**Finding the biaxial strain in the (100) plane for a target band gap in AlInP2 (P-4m2)**

At which biaxial strain in the (100) plane does the band gap of AlInP2 (P-4m2) come to 1.48 eV, within 0.01 eV? This is answered with calculations in SIESTA 5.4.2, using PBE+D3(BJ). The available settings are limited to 0, +0.8, +1.6 and +2.4 %.

The first run is at 0 %. It gives 1.63 eV.

With the starting setting at the edge of what is available and its result above the target, the search can only proceed in one direction. It moves to +1.6 %, where the calculation returns 1.48 eV.

The target of 1.48 eV is met at +1.6 %, with 1.48 eV.